The task is to find, among 15 crystals that contain cadmium, a crystal whose bulk modulus is 63.3 GPa within 1.0 GPa. Each candidate is calculated in turn with Stillinger-Weber, using LAMMPS 22 Jul 2025. Earlier calculations give the mean nearest-neighbour distance of each candidate:

```
candidate            mean nearest-neighbour distance (Å)
CdZnS2 (P-4m2)                                    2.4021
Cd8Te4SeS3 (P3m1)                                 2.6114
ZnCd2HgS4 (P1)                                    2.4397
Cd6SeS5 (P-4m2)                                   2.5371
Zn3CdSe3S (R3m)                                   2.4307
Cd4Hg2Te3Se3 (P3m1)                               2.6748
Cd2Hg2SeS3 (Pmm2)                                 2.5448
Zn4Cd6Te3SeS6 (P1)                                2.4775
CdHg4S5 (P3m1)                                    2.5333
Zn2Cd4SeS5 (P3m1)                                 2.4447
ZnCd2HgSe2S2 (Aem2)                               2.4826
ZnCd4HgSe5S (P1)                                  2.5312
Cd6TeSe3S2 (P31m)                                 2.5881
Zn2CdHg3Se6 (P3m1)                                2.5341
CdZnS2 (Pmc2_1)                                   2.3910
```

Earlier results for crystals that contain cadmium show that those with a larger mean nearest-neighbour distance mostly have a lower bulk modulus. This guides the choice of the next candidate. The calculation for CdZnS2 (Pmc2_1), the first candidate, gives 70.6 GPa. Above the target: the next choice is Zn4Cd6Te3SeS6, with a larger mean nearest-neighbour distance of 2.4775 Å, giving 66.2 GPa. Joining the last two results by a straight line gives a mean nearest-neighbour distance of about 2.5345 Å. Among those left, Zn2CdHg3Se6, at 2.5341 Å, is nearest. Its result is 56.8 GPa. Linear estimate for the mean nearest-neighbour distance: about 2.4950 Å. The nearest remaining candidate, ZnCd2HgSe2S2 at 2.4826 Å, gives 63.5 GPa. Its value matches the target of 63.3 GPa within the tolerance, so this is the crystal we were looking for.